Here 12 crystals of space group R-3m are screened for a Fermi velocity of 3.622 ×10⁵ m/s, within 0.200 ×10⁵ m/s. The Fermi velocity of each candidate is computed separately with optB86b-vdW in VASP 6.6.1. The geometries used here come from an earlier relaxation with PBEsol.

For all candidates, the mean atomic mass is known in advance. It is listed in the following table.

| candidate | mean atomic mass (u) |
|---|---|
| FeNi | 57.27 |
| Hg2TeSe | 151.94 |
| Zn2TeSe | 84.33 |
| NaTiO2 | 25.71 |
| RuRe | 143.64 |
| FePd3 | 93.78 |
| LiVSe2 | 53.96 |
| FeCo3 | 58.16 |
| NaFeO2 | 27.71 |
| Cd2TeSe | 107.85 |
| TiCrC2 | 30.97 |
| NaNiO2 | 28.42 |

The choice of candidates rests on earlier results for crystals of space group R-3m. In these, the Fermi velocity is mostly higher where the mean atomic mass is higher.

The first candidate is LiVSe2. Its Fermi velocity comes out as 0.866 ×10⁵ m/s. Being below the target, this calls for a candidate with a higher mean atomic mass. Cd2TeSe, at 107.85 u, gives 4.721 ×10⁵ m/s. A straight line through the last two results puts the target at a mean atomic mass of about 92.49 u. Of the crystals left, FePd3 comes nearest (93.78 u) and gives 3.640 ×10⁵ m/s. With this result, the target of 3.622 ×10⁵ m/s is met within the tolerance. The crystal sought has thus been found.